## Finding the biaxial strain in the (001) plane at which CdTe (zinc blende) reaches a target band gap

Target: a band gap of 0.53 eV for CdTe (zinc blende), within 0.01 eV. Setting to vary: biaxial strain in the (001) plane. Each value is calculated with LDA in GPAW. Only 0, +0.5, +1 and +1.5 % can be used as settings.

At 0 %, the first run gives 0.65 eV.

The first run used the setting at one end of the range, and its value came out too high. Only settings on one side remain, so +0.5 % is next. It gives 0.61 eV.

A straight line through the last two runs reaches the target at about +1.50 %. The nearest available setting is +1.5 %. It gives 0.54 eV.

The tolerance is met, and no further run is needed.